Question: which of 11 crystals of four elements reaches an effective hole mass of 0.340 mₑ, to within 0.030 mₑ? Candidates are run one after another with PBEsol in GPAW 26.7.0. The band gap of every candidate is already known from earlier calculations:

| candidate | structure | band gap (eV) |
|---|---|---|
| HfTi2Pb3O9 | Cm | 2.12 |
| Zn2CdHgTe4 | P3m1 | 0.33 |
| Ag6AsPO6 | R3 | 1.58 |
| NaZnHBr2 | Pmmm | 1.51 |
| AlGaCdTe4 | I-4 | 1.31 |
| Sc2GaInS6 | Cm | 1.40 |
| Si2As3PO14 | P1 | 2.75 |
| TaAlN2O | C2/m | 1.22 |
| Al3InSb2As2 | Amm2 | 0.30 |
| Al5SbAsP3 | Pm | 0.57 |
| AlCuGeSe4 | I-4 | 0.95 |

Among crystals of four elements, a larger band gap has mostly gone with a larger effective hole mass in earlier results, and the search uses that as a guide.

The search begins with TaAlN2O, at 0.780 mₑ.

Too high. We move to a smaller band gap and try Al5SbAsP3 (0.57 eV), which gives 0.334 mₑ.

So this is the crystal we were looking for.